## ZrO2 (P2_1/c): adjusting biaxial strain in the (001) plane to reach a given volume per atom

At what biaxial strain in the (001) plane does ZrO2 (P2_1/c) have a volume per atom of 12.35 Å³, to within 0.02 Å³? I find out with calculations in VASP 6.6.1, using PBE. The available settings are limited to 0, +0.75, +1.5 and +2.25 %. No other settings can be run.

A first calculation at 0 % yields 12.03 Å³. I next try +0.75 %, because the current value is too low and stretching a crystal usually gives it more volume. The run gives 12.13 Å³. A straight line through the last two runs reaches the target at about +2.40 %. The nearest setting available is +2.25 %, which gives 12.34 Å³. This is within the tolerance, so I stop here.